### A prescribed density for Co2NiCu (Pmm2) and the biaxial strain in the (001) plane required to reach it

Calculations with MACE-MPA-0, performed with MACE 0.3.16, are used to establish at which biaxial strain in the (001) plane the density of Co2NiCu (Pmm2) comes to 9.18 g/cm³ within 0.02 g/cm³. The settings open to calculation are restricted to -3.6, -2.4, -1.2 and 0 %.

At 0 %, the first run yields 8.94 g/cm³. Because the current result is too low and stretching a crystal usually lowers its density, the search proceeds to −1.2 %. The value found there is 9.06 g/cm³. A straight line through the last two runs reaches the target at about −2.4 %. The nearest available setting is −2.4 %, which gives 9.19 g/cm³. This is within the tolerance, and the search ends.

The runs described above are listed in the table below in the order in which they were carried out.

```
strain (%)  density (g/cm³)
0                      8.94
−1.2                   9.06
−2.4                   9.19
```